### Finding the thickness of a film with (11-20) faces that gives Ga2BSbAs2 (P3m1) the ionisation energy I want

The aim is to locate the thickness of a film with (11-20) faces for which the ionisation energy of Ga2BSbAs2 (P3m1) comes to 5.39 eV within 0.02 eV, using HSEsol in the unnamed code. The geometries used here come from an earlier relaxation with r2SCAN. The choice is restricted to 3.9, 5.8, 7.8 and 9.7 Å, since those are the only settings at which runs can be made.

At 3.9 Å, the first result is 5.62 eV. The first run used the setting at the very end of the range, and its result was too high, so the search continued with the settings on the only side left, beginning with 5.8 Å. It gave 5.39 eV. That meets the target within the tolerance, so we can stop here.